The question addressed by these BLYP calculations in VASP 6.6.1 is at which pressure the minimum direct gap of SnPbO3 (cubic perovskite) equals 2.30 eV, within a tolerance of 0.05 eV. Runs can be performed at 0, 3, 6 and 9 GPa, and at no settings in between.

Starting from 3 GPa, the first result is 1.88 eV. The first value lies below the target, but with only one point the direction is unclear. A second run at 9 GPa gives 2.41 eV. With the target enclosed by the runs at 3 GPa and 9 GPa, the next calculation is placed at 6 GPa, where the result is 2.15 eV. Both neighbouring settings, 6 GPa and 9 GPa, miss the tolerance, although the target of 2.30 eV lies between their results. The search therefore reports 9 GPa as the closest, with 2.41 eV. Interpolating linearly between the two results gives an estimate of about 7.7 GPa.